This search goes through 13 crystals that contain germanium to find one with a band gap of 0.26 eV within 0.03 eV. Candidates are calculated one by one using TASK in GPAW. We did not relax the structures with the same method. They had already been relaxed with rev-vdW-DF2. We already know the mean atomic mass of all candidates. Here it is:

\begin{tabular}{lrr}
\hline
candidate & structure & mean atomic mass (u) \\
\hline
Ge2As2Te5 & P-3m1 & 103.68 \\
Sc2Ge2Te5 & P-3m1 & 97.02 \\
Ge2SeS & P2\_1/c & 64.07 \\
Ge8Se7S & Cm & 72.87 \\
Ge5Sn3TeSe7 & Pm & 87.48 \\
GePSe3 & C2/m & 68.10 \\
InGe2BiS5 & P3m1 & 69.93 \\
GeSnTeSe & Pmn2\_1 & 99.48 \\
Ge4TeSe2S & Pm & 76.02 \\
ZnGeO2 & Cmc2\_1 & 42.50 \\
ScGe2SbS5 & P3m1 & 52.48 \\
Y2Ge2O5 & P-3m1 & 44.79 \\
Ge2SeS & Amm2 & 64.07 \\
\hline
\end{tabular}

We can use a trend from earlier results here. For crystals that contain germanium, those with a higher mean atomic mass mostly have a smaller band gap.

First we calculate Ge4TeSe2S and get 0.87 eV.

We are above the target. The next crystal, GeSnTeSe, has a higher mean atomic mass (99.48 u) and gives 0.70 eV.

Since the result is too high, the next candidate should have a higher mean atomic mass. We take Ge2As2Te5 (103.68 u) and get 0.24 eV.

This is the crystal we were looking for, so the search stops here.